This search concerns CO2 (rutile) and its refractive index at 589 nm. The target is 1.60, with a tolerance of 0.01. The setting to vary is the pressure, and the runs use HSE06+D3 in VASP. We can run calculations at the following settings only: 0, 2, 4 and 8 GPa.

A first calculation at 0 GPa yields 1.44. The first run was made at a setting at one end of the range, and its value was too low, so only settings on one side remain. The next run therefore uses 2 GPa, which gives 1.51.

A straight line through the two latest runs suggests about 4.6 GPa. The run is made at 4 GPa, the closest available setting. It gives 1.55. Drawing a straight line through the last two results gives about 6.5 GPa for the target. The nearest setting available is 8 GPa. It yields 1.60. The result lies within the tolerance. The search took four runs in total.